# The band gap of Na3Sb (P6_3/mmc) and the thickness of a film with (0001) faces that delivers it

The question is simple: for which thickness of a film with (0001) faces does the band gap of Na3Sb (P6_3/mmc) come to 0.528 eV, within a margin of 0.004 eV? Calculations with LDA in Quantum ESPRESSO supply the answer. Each structure had first been relaxed with PBEsol, a separate method from that used for the calculations themselves. Any answer has to come from a short list, since runs are available at 4.7, 9.5, 14.2 and 18.9 Å and nowhere in between.

At 18.9 Å, the starting point, the result is 0.457 eV. The search began at an extreme setting, and the result came out too low. That leaves settings on one side only. Trying 9.5 Å next gives 0.529 eV. This falls within the tolerance of the target, and the search ends after two runs.